We look among 11 crystals of four elements for one with a minimum direct gap of 1.9 eV, within 0.1 eV. The minimum direct gap is calculated with r2SCAN in VASP, one candidate after another. Before these calculations, the structures were relaxed with a different method, PBEsol. Before the search begins, the mean atomic mass is known for all candidates. The values are listed below.

| candidate | structure | mean atomic mass (u) |
|---|---|---|
| AlIn4AsP4 | Imm2 | 68.51 |
| Y2GaBN4 | Pm | 39.30 |
| BaSrTi2O6 | Pmm2 | 41.67 |
| AlGaInP3 | Imm2 | 50.74 |
| YScInN3 | P3m1 | 48.45 |
| ZrSiGe2O8 | P3m1 | 32.71 |
| YSc2GaN4 | Imm2 | 38.07 |
| Mg2CdHgTe4 | Cm | 109.00 |
| KLaTi2O6 | I-42m | 36.97 |
| Be3Cd3SeS5 | P3m1 | 50.29 |
| Cd4SiSnO8 | I-4 | 51.74 |

To guide the choice, we rely on earlier results for crystals of four elements: in these, a higher mean atomic mass is mostly found together with a smaller minimum direct gap. The first candidate is Mg2CdHgTe4. Its minimum direct gap is 1.5 eV. To raise the value, the next candidate is AlIn4AsP4, with a lower mean atomic mass, namely 68.51 u. Its result is 1.3 eV. Here the rule of thumb fails, since AlIn4AsP4 lies further from the target than before. Other factors besides the mean atomic mass play a part, and the search continues. To raise the value, the next candidate is AlGaInP3, with a lower mean atomic mass, namely 50.74 u. Its result is 1.9 eV. With this value inside the tolerance, the search is complete after three runs, and this crystal is the one sought.